**Looking for the biaxial strain in the (111) plane that gives Al4AsP3 (P-43m) the wanted density**

Task: tune the biaxial strain in the (111) plane until Al4AsP3 (P-43m) has a density of 2.706 g/cm³, within 0.006 g/cm³. All runs are PBEsol in VASP. The available settings are limited to -0.75, 0, +0.75 and +1.5 %, and the answer must be sought among these.

The first run, at 0 %, gives 2.719 g/cm³. +1.5 % is the next setting to try, since the current value is too high and stretching a crystal usually lowers its density. It comes out at 2.661 g/cm³. 0 % and +1.5 % enclose the target. Trying +0.75 %, which sits between them, gives 2.690 g/cm³. No setting hits the target. 0 % and +0.75 % are neighbours and their results bracket 2.706 g/cm³, yet both miss the tolerance. Best of the two is 0 % with 2.719 g/cm³. Interpolating linearly, the target would be reached at about +0.34 %.